Search over biaxial strain in the (010) plane for a given strain normal to the plane of ZrTi2NbSi6Ge2 (C222)

Which biaxial strain in the (010) plane brings the strain normal to the plane of ZrTi2NbSi6Ge2 (C222) to -0.588 %, within 0.060 %? Calculations with PBEsol, done in the unnamed code, settle this. The choice of setting is limited to -1.6, -0.8, +0.8 and +1.6 %.

The first run, at -0.8 %, gives 0.338 %.

Result so far: too high. From physics, a crystal that is stretched in a plane usually gets thinner across it. The search therefore continues with +0.8 %, which gives -0.300 %.

The last two runs define a straight line. It meets the target near +1.52 %. The closest setting is +1.6 %, which gives -0.564 %.

This is within the tolerance. The search ends.